Sr4CdHgGe2 (R-3m): choosing the pressure to reach a target density

The question here is at which pressure the density of Sr4CdHgGe2 (R-3m) reaches 6.277 g/cm³, within 0.050 g/cm³. We answer it with PBEsol calculations in VASP 6.6.1. The choice is limited to 0, 1, 2 and 4 GPa. Runs at other settings are not possible.

The search begins at 0 GPa, with a result of 5.830 g/cm³.

The result so far is too low, and pressure raises the density. On that basis the search continues with 1 GPa, which returns 5.979 g/cm³.

Still short of the target, though the direction is right. A run at 4 GPa gives 6.377 g/cm³.

The runs at 1 GPa and 4 GPa fall on either side of the target. We therefore run at 2 GPa, between them, and get 6.124 g/cm³.

Between the neighbouring settings 2 GPa and 4 GPa the result crosses the target of 6.277 g/cm³, but neither run is within the tolerance. We therefore report the closer one, 4 GPa, with 6.377 g/cm³. A straight line through the two results suggests the target lies at about 3.2 GPa.